This section follows a search for the strain along [001] under uniaxial stress that brings the density of ReMoO6 (P4mm) to 5.70 g/cm³, with a tolerance of 0.01 g/cm³, based on PET-OMat-S runs in UPET. Runs are available at -1, 0, +1 and +2 % and at no other settings, which means the setting in question can only be one of these.

The initial run is made at +2 % and gives 5.60 g/cm³. It is known that stretching a crystal usually lowers its density. With the current value too low, this pointed the search toward +1 %, and the run there gave 5.64 g/cm³.

Continuing in the same direction, the next run at 0 % gives 5.67 g/cm³. A straight line through the last two runs reaches the target at about -1.0 %, so the nearest available setting, -1 %, is taken next and gives 5.71 g/cm³. Since the value is within the tolerance, the search ends at this run, having used four runs in total.